### A screen of crystals of space group R3m for a chosen Young's modulus

Which of 15 crystals of space group R3m has a Young's modulus of 35.01 GPa, within 8.00 GPa? Candidates were calculated one after another with SevenNet-l3i5 in SevenNet 0.13.0.

The mean nearest-neighbour distance of each candidate, known from earlier calculations, is listed in the following table.

| candidate | mean nearest-neighbour distance (Å) |
|---|---|
| AlInBiAs | 2.629 |
| GdY2Fe9 | 2.597 |
| SiSn2Pb | 2.708 |
| AlGa2In2As5 | 2.531 |
| ZnCdO2 | 2.051 |
| Mg3AlGaO6 | 1.957 |
| CaZrPd2Sn2 | 2.733 |
| HfTiCO | 2.210 |
| Ga5As4P | 2.451 |
| AlGaSbAs | 2.529 |
| AlAgAu | 2.665 |
| Ga2In3AsP4 | 2.472 |
| ZrVWC2 | 2.139 |
| HfTi4V2N7 | 2.107 |
| Al4InP5 | 2.393 |

For crystals of space group R3m, earlier results indicate that the Young's modulus is mostly lower where the mean nearest-neighbour distance is larger. This served as a guide in the search. For AlGa2In2As5, the first candidate, the calculated Young's modulus is 69.25 GPa. With the value above the target, we turned to AlInBiAs, whose mean nearest-neighbour distance is larger at 2.629 Å, giving 39.10 GPa. The search among crystals stopped here, with the sought crystal identified after two runs.